We have been determining, by calculation with PBE in VASP 6.6.1, which pressure gives Li2TaNbO6 (P4/m) a mean nearest-neighbour distance of 2.045 Å to within 0.002 Å. Only the settings 0, 1.5, 3 and 6 GPa were available for runs, and no values between them have been computed.

We began at 0 GPa and obtained 2.064 Å.

The value obtained so far was too high, and since pressure usually brings the atoms closer together, the search moved to 3 GPa, which gave 2.052 Å.

From a linear estimate based on the last two runs we expected the target at about 4.8 GPa, so we ran at 6 GPa, the closest setting available, and obtained 2.041 Å.

The search ended without a setting that meets the tolerance. The target of 2.045 Å lies between the results for the neighbouring settings 3 GPa and 6 GPa, but neither comes close enough, and the nearer of the two is 6 GPa with 2.041 Å. A straight line between the two results reaches the target at about 4.9 GPa.